**HfTi4N5 (Immm): which pressure gave the density we were after**

What we set out to find was the pressure that brought the density of HfTi4N5 (Immm) to 7.379 g/cm³ within 0.010 g/cm³, using MACE-MPA-0 calculations in MACE. Only the settings 0, 2, 4 and 8 GPa are admissible for the calculations.

At 2 GPa, the starting point, the calculation gave 7.321 g/cm³. Since pressure raises the density, and our value was too low, we went to 8 GPa next. It came out at 7.487 g/cm³. From the last two runs, a linear estimate gave about 4.1 GPa. We could not run exactly there, so we took 4 GPa and got 7.378 g/cm³. So we had hit the target within the tolerance and stopped.